The question is at which pressure the band gap of CO2 (Cmce) reaches 6.475 eV, within 0.006 eV, and LDA calculations in ABINIT are used to find it. Before these calculations, all structures had been relaxed with HSE06+D3. The choice is restricted to 0, 0.5, 1 and 2 GPa, since those are the only settings at which runs can be made.

Starting at 0 GPa, the calculation yields 6.349 eV. The first run used the setting at the very end of the range, and its result was too low, so the search continued with the settings on the only side left, beginning with 1 GPa. It gave 6.413 eV.

From a straight line through the last two runs, the target should be met at around 1.97 GPa. The closest setting is 2 GPa, and it gives 6.479 eV. That is within the tolerance of the target, so the search stops here.

Here is the full list of runs, in the same order as I went through them above.

```json
[
  {"pressure (GPa)": 0, "band gap (eV)": 6.349},
  {"pressure (GPa)": 1, "band gap (eV)": 6.413},
  {"pressure (GPa)": 2, "band gap (eV)": 6.479}
]
```